At which strain along [11-20] under uniaxial stress does the volume per atom of ReMo3Se3S5 (P3m1) reach 18.938 Å³, to within 0.020 Å³? Calculations with rev-vdW-DF2 in Quantum ESPRESSO 7.5 can answer that. Not every setting is open to calculation. Runs can be carried out at -1.2, 0, +1.2 and +2.4 % only.

At 0 %, the starting point, the result is 18.695 Å³. It is well established that stretching a crystal usually gives it more volume. Given that the current value is too low, +2.4 % is the natural next choice, and it yields 18.931 Å³. That meets the target within the tolerance, so no further runs are needed.